Among crystals of space group P6/mmm: which crystal has the density of states near the Fermi level we need

We look for a density of states near the Fermi level of 0.249 states/eV per atom, within 0.020 states/eV per atom, among 10 crystals of space group P6/mmm. The density of states near the Fermi level is calculated with PBE in CP2K, one candidate at a time. We did not relax the structures with the same method. That step was done with r2SCAN.

For each candidate we already know the mean atomic mass. The table lists it.

```
candidate  mean atomic mass (u)
KAu5                      170.7
NbC2                       39.0
MoP2                       52.6
NbAl2                      49.0
NbP2                       51.6
NbB2                       38.2
Al2Mo                      50.0
NaAu5                     168.0
RbAu5                     178.4
NaAlAg3                    74.7
```

Among crystals of space group P6/mmm, a higher mean atomic mass mostly goes with a lower density of states near the Fermi level, according to earlier results. That helps us pick the next candidate.

1. We start with NbC2. The result is 0.446 states/eV per atom.
2. The result is too high. We move to a higher mean atomic mass and take NaAlAg3 (74.7 u). It gives 0.254 states/eV per atom.

So the search ends here, after two runs. This is the crystal we wanted.